This search looks for the share of Ga replaced by Al that brings the volume per atom of GaAgO2 (R-3m) to 11.4 Å³ within 0.1 Å³. All runs use PBEsol in VASP. At present, the calculations can be carried out at 0, 25, 50, 75 and 100 % only.

At 100 %, the first result is 11.0 Å³.
Too low at the extreme setting means the remaining settings are all on one side. The next run uses 50 % and returns 11.4 Å³.
That is close enough to 11.4 Å³, and the search stops after two runs.